### Search for the pressure that gives Te (P3_221) a target density

The pressure is to be found at which Te (P3_221) has a density of 6.726 g/cm³, within 0.020 g/cm³. Calculations are done with LDA in CP2K. The available settings are limited to 0, 0.5, 1 and 1.5 GPa.

The search begins at 0 GPa, which gives 6.596 g/cm³. So far the result is too low. It is known that pressure raises the density. The next setting was therefore 1 GPa, which gave 6.762 g/cm³.

The target lies between the results at 0 GPa and 1 GPa. Next, 0.5 GPa is run, between the two, giving 6.683 g/cm³. The results of 0.5 GPa and 1 GPa, two neighbouring settings, lie on either side of 6.726 g/cm³. Neither is within the tolerance, so no setting is found. The nearer result is that of 1 GPa, 6.762 g/cm³. Interpolating linearly gives an estimate of about 0.77 GPa.